## Volume per atom of Mo6PbS8 (R-3) as a function of biaxial strain in the (0001) plane

This entry tracks a search over biaxial strain in the (0001) plane for Mo6PbS8 (R-3). The target is a volume per atom of 17.8 Å³ within 0.1 Å³, and each run uses PBEsol in VASP. Of all possible settings, only -1.2, 0, +1.2 and +2.4 % can be used in a run.

The search starts at +1.2 %, which gives 18.5 Å³. Because stretching a crystal usually gives it more volume, a value that is too high means stepping toward 0 %. Result: 18.2 Å³. The target should fall at about -1.6 %, going by a straight line through the last two runs. -1.2 % is the nearest available choice and gives 17.9 Å³. This meets the tolerance. Search finished.